Which of 10 crystals that contain platinum has a maximum zone-centre phonon frequency without LO shift of 385 cm⁻¹, within 7 cm⁻¹? We calculate the maximum zone-centre phonon frequency without LO shift for one candidate at a time, with PET-MAD-S 1.6 in UPET.

For each candidate, the mean nearest-neighbour distance comes from earlier calculations. They are listed here.

| candidate | mean nearest-neighbour distance (Å) |
|---|---|
| Pt4Ru (I4/mmm) | 2.72 |
| Pt2SiGe (Pmma) | 2.47 |
| PdPtSiGe (P2_1/m) | 2.46 |
| InAuPtSn (P3m1) | 2.75 |
| MgPtSe2 (C2/m) | 2.55 |
| La3Pt3Sb4 (I-43d) | 2.88 |
| CdPdPtSb (P3m1) | 2.73 |
| PtSi (Pnma) | 2.43 |
| PtSn3S8 (R-3m) | 2.48 |
| LaYPt4Sn4 (P4mm) | 2.78 |

Earlier results for crystals that contain platinum show a pattern. Those with a larger mean nearest-neighbour distance mostly have a lower maximum zone-centre phonon frequency without LO shift. This guides the choice of the next candidate. The search begins with Pt4Ru. The calculation gives 217 cm⁻¹. Too low. PtSi has a smaller mean nearest-neighbour distance, namely 2.43 Å, so it comes next. It gives 382 cm⁻¹. This is the crystal the search was looking for.